The target is a density of 5.050 g/cm³ for Mg3Zn2O5 (I4/mmm), with a tolerance of 0.020 g/cm³. Runs with rigid-ion Morse in LAMMPS are made at different values of the pressure until it is met. The accessible settings are limited to 0, 5, 10 and 20 GPa.

The initial run is made at 20 GPa and gives 5.519 g/cm³.

The value so far is too high. It is known that pressure raises the density. The next run therefore uses 5 GPa, which gives 5.180 g/cm³.

A linear estimate based on the two most recent runs gives about −0.8 GPa. The nearest setting available is 0 GPa, and the result there is 5.044 g/cm³.

The target of 5.050 g/cm³ is thus met within the tolerance. The search ends after three runs.